The search covers 8 crystals of two elements and seeks a band gap of 3.100 eV, within 0.200 eV, using GLLB-SC in GPAW for one candidate after another. The calculations use crystal structures relaxed beforehand with another method, PBEsol. The table below gives the known mean atomic mass for all candidates.

| candidate | mean atomic mass (u) |
|---|---|
| SiO2 (P6_422) | 20.0 |
| CuI (wurtzite) | 95.2 |
| BN (wurtzite) | 12.4 |
| Al2O3 (P3_121) | 20.4 |
| Na2Te (antifluorite) | 57.9 |
| K3Bi (P6_3/mmc) | 81.6 |
| MgSe (zinc blende) | 51.6 |
| LiI (zinc blende) | 66.9 |

In earlier results for crystals of two elements, the band gap is mostly smaller when the mean atomic mass is higher. The candidates are chosen with this in mind. BN comes first and gives 7.715 eV. Too high. A candidate with a higher mean atomic mass follows, namely K3Bi at 81.6 u, and yields 1.732 eV. A linear estimate from the last two results places the target near a mean atomic mass of 65.8 u. The closest candidate left is LiI, at 66.9 u, which yields 7.350 eV. The search ends without a match. The results so far and the rule that guides the search place the wanted crystal at a mean atomic mass between 66.9 u and 81.6 u, but no untried candidate falls in that range. The closest result belongs to K3Bi, at 1.732 eV.